At which biaxial strain in the (001) plane does the volume per atom of Sr2SnO4 (I4/mmm) reach 15.218 Å³? A deviation of 0.020 Å³ is allowed. The runs use rigid-ion Morse in LAMMPS. The settings at which a calculation may be performed are restricted to -0.5, 0, +0.5 and +1 %.

The first run is at 0 %. It gives 15.026 Å³.

So far the result was too low. It is known that stretching a crystal usually gives it more volume. That pointed to +1 % as the next setting. The run gave 15.231 Å³. This is within the tolerance. The search ends here.